We ask at which thickness of a film with (10-10) faces the minimum direct gap of ZnTe (wurtzite) reaches 1.48 eV, within 0.03 eV, and answer this with PBE calculations in GPAW 26.7.0. It should be kept in mind that the calculations were restricted to 3.8, 7.5, 11.3 and 15.1 Å.

A first calculation at 3.8 Å gives a value of 2.10 eV. With the extreme setting already giving too high a value, the search can only proceed in one direction. The next run therefore uses 7.5 Å, and the value it gives is 1.74 eV.

The change was in the right direction but too small, so we go on to 11.3 Å and obtain 1.57 eV. That moved toward the target without reaching it. Continuing in the same direction to 15.1 Å gives 1.46 eV. This meets the target of 1.48 eV within the tolerance, which concludes the search after four runs.